Using LDA in PySCF, we calculate the band gap of 12 crystals that contain strontium one by one until one reaches 3.2 eV within 0.1 eV. Before these calculations, all structures had been relaxed with PBEsol.

The mean atomic mass is available for all candidates:

```
candidate           mean atomic mass (u)
Sr3PbTe4 (Pm-3m)                     123
SrZn2Sb2 (P-3m1)                      92
BaSrZrSnO6 (Pmmm)                     53
SrS (rock salt)                       60
Sr2ZrSnO6 (P4/mmm)                    48
SrLi2SiO4 (P3_121)                    24
SrZrO3 (R3c)                          45
Sr4SeO3 (Pm-3m)                       60
SrF2 (fluorite)                       42
SrTe (rock salt)                     108
Sr2AlSbO6 (Fm-3m)                     42
SrHfO3 (I4/mcm)                       63
```

The choice is guided by earlier results for crystals that contain strontium: there, a higher mean atomic mass mostly means a smaller band gap. Starting with Sr4SeO3, we obtain a band gap of 2.6 eV. This is too low, so next is a crystal with a lower mean atomic mass: Sr2ZrSnO6, with 48 u. It gives 3.4 eV. Linear estimate from the last two results: mean atomic mass about 51 u. Nearest remaining: BaSrZrSnO6, with 53 u, giving 3.3 eV. This crystal is therefore the one looked for. Search complete after three runs.